Using the unnamed code with r2SCAN+D4, runs for Al4SbPS3 (P-6m2) at different values of pressure are made until the lattice parameter c comes within 0.0070 Å of 3.6029 Å. Of all possible settings, only 0, 2, 4 and 8 GPa can be used in a run.

The search starts at 0 GPa, which gives 3.6803 Å.

With the value too high and the fact that pressure usually shortens the lattice parameters, 4 GPa is the next setting to run. It yields 3.6014 Å. This meets the tolerance. Search finished.